The biaxial strain in the (001) plane at which RuO2 (rutile) reaches a target volume per atom

Which biaxial strain in the (001) plane yields a volume per atom of 9.80 Å³ (within 0.02 Å³) for RuO2 (rutile)? We answer with PBEsol calculations in VASP 6.6.1. The set of possible settings consists of -3.6, -2.4, -1.2 and 0 % and nothing in between.

The search begins at 0 %, which gives 10.29 Å³. The current result is too high. We use the fact that stretching a crystal usually gives it more volume and choose -2.4 % as the next setting. This run gives 9.97 Å³.

A linear estimate puts the target at about -3.7 %. The closest available setting is -3.6 %, which yields 9.81 Å³. The result meets the target 9.80 Å³ within the tolerance, and we stop here after three runs.